### Adjusting biaxial strain in the (001) plane to reach a target in-plane stress in Ga2HgSe4 (I-4)

The aim of this series is to determine at which biaxial strain in the (001) plane the in-plane stress of Ga2HgSe4 (I-4) reaches -0.9 GPa, within 0.1 GPa. Calculations with PBEsol in GPAW 26.7.0 are used to answer this. The available settings are limited to -2, -1, +1 and +2 %, and calculations at intermediate values are not possible.

The initial run was made at -1 % and produced -0.5 GPa. The value obtained so far is too high. Since more stretching needs more tensile stress, the next run was made at -2 %, which gives -0.9 GPa. The search is therefore complete, having required two runs in total.